At which biaxial strain in the (001) plane would the mean nearest-neighbour distance of WSi2 (I4/mmm) come to 2.590 Å, within 0.001 Å? This was determined by PBEsol calculations in GPAW 26.7.0. The workflow allowed runs at 0, +1, +2 and +3 % and at no other settings.

A first calculation was made at +2 %. The result was 2.580 Å. As the value fell short of the target and one run could not show the direction, a second run was made at +3 %. It returned 2.571 Å. A straight line through the last two runs reached the target at about +0.9 %. The nearest setting available was +1 %, which gave 2.590 Å. The result lay close enough to the target of 2.590 Å, so the search stopped here.